# Setting the lattice parameter c of ZnHgSnS4 (I-4) by adjusting the share of S replaced by Se

Which share of S replaced by Se brings the lattice parameter c of ZnHgSnS4 (I-4) to 10.85 Å, within 0.03 Å? PBEsol calculations in GPAW 26.7.0 give the answer. The only available settings are 0, 25, 50, 75 and 100 %.

The first run, at 0 %, gives 10.63 Å. The opening run took the outermost setting and fell short of the target. This leaves a single direction open. Moving to 25 % gives 10.76 Å. From the last two runs, a straight line points to about 42 %. Running at the nearest setting, 50 %, gives 10.87 Å. This meets the target of 10.85 Å within tolerance, and no further runs are needed.